Let's search 12 crystals of space group P3m1 for one whose basal-plane lattice thermal conductivity at 300 K comes to 28.19 W/(m K), within 1.00 W/(m K), calculating one candidate at a time with PET-OMAD-S in UPET. Earlier calculations have the transverse speed of sound for all the candidates, listed below.

| candidate | transverse speed of sound (km/s) |
|---|---|
| Al2Ga4Sb3P3 | 2.6 |
| AlGaBiAs | 2.0 |
| AlIn2As3 | 2.3 |
| Al2GaSb3 | 2.4 |
| AlIn2Sb3 | 2.1 |
| ZnCdO2 | 2.1 |
| HgZnTe2 | 1.5 |
| AlIn3Sb4 | 2.0 |
| AlIn2P3 | 2.8 |
| Al6SbAs4P | 3.0 |
| ScAlInN3 | 4.5 |
| MgZn2O3 | 3.0 |

Because earlier results for crystals of space group P3m1 show a higher transverse speed of sound mostly paired with a higher basal-plane lattice thermal conductivity at 300 K, the transverse speed of sound guides which candidate to try. Starting with ZnCdO2, we get a basal-plane lattice thermal conductivity at 300 K of 5.27 W/(m K). This undershoots. The search turns to Al6SbAs4P, whose transverse speed of sound is higher at 3.0 km/s. The result is 28.28 W/(m K). So the search is over, since this crystal is the one being looked for.